Selecting from crystals that contain oxygen a crystal of given mean nearest-neighbour distance

We seek, among 14 crystals that contain oxygen, a crystal with a mean nearest-neighbour distance of 1.85 Å to within 0.02 Å. Each candidate is calculated in turn with MACE-MPA-0, using MACE 0.3.16. The candidates are listed below together with their mean atomic mass, which is known already.

```
candidate            mean atomic mass (u)
Ca2NbBiO6 (I4/m)                       48
HfPbSO2 (P4/mmm)                       90
LiAl10CuO16 (P2/m)                     21
Zn6Cu2CO (P4/mmm)                      55
KLaZrBiO6 (F-43m)                      57
MgNbAl2O6 (R32)                        27
ZnSnO3 (Pnma)                          46
HfTiSn2O6 (P4/mmm)                     56
SrTi2PbO6 (P4mm)                       49
LiGaO2 (Imma)                          27
La2NiSnO6 (P2_1/c)                     55
Al2GaInO6 (P-3m1)                      33
Cs2K3CuTeO2 (P-4m2)                    67
SrZrTiPbO6 (P4mm)                      53
```

In earlier results for crystals that contain oxygen, the mean atomic mass and the mean nearest-neighbour distance have mostly risen together, so that a higher mean atomic mass points to a larger mean nearest-neighbour distance. This serves as a guide for the search. The search starts with Ca2NbBiO6, and the result is 2.14 Å. As the last result is too high, we move to LiAl10CuO16, whose mean atomic mass is lower at 21 u, and obtain 1.85 Å. The value lies within the tolerance, so this is the crystal the search was meant to find.